### Locating a wanted Grüneisen parameter among crystals of space group Pm-3m that contain boron

Among 11 crystals of space group Pm-3m that contain boron, the aim is to find a crystal with a Grüneisen parameter of 1.845, within 0.030. The calculations use PBEsol in VASP and treat one candidate at a time. Earlier calculations give the following Debye temperature for each of the candidates.

| candidate | elastic Debye temperature (K) |
|---|---|
| Sc3InB | 441 |
| LaB6 | 805 |
| ScRh3B | 487 |
| MgNi3B | 431 |
| CaB6 | 895 |
| Sc3TlB | 381 |
| BaB6 | 815 |
| YRh3B | 438 |
| Sc3PbB | 418 |
| LuRh3B | 411 |
| LaRh3B | 361 |

Since earlier results for crystals of space group Pm-3m that contain boron show that those with a higher Debye temperature mostly have a smaller Grüneisen parameter, the Debye temperature of each candidate offered a guide to where its Grüneisen parameter would lie.

Starting with Sc3PbB, the calculation gives 1.301.

The result lies below the target. The next candidate therefore has a lower Debye temperature: LaRh3B, at 361 K, which gives 1.833.

This is the crystal sought, since its result meets the target of 1.845.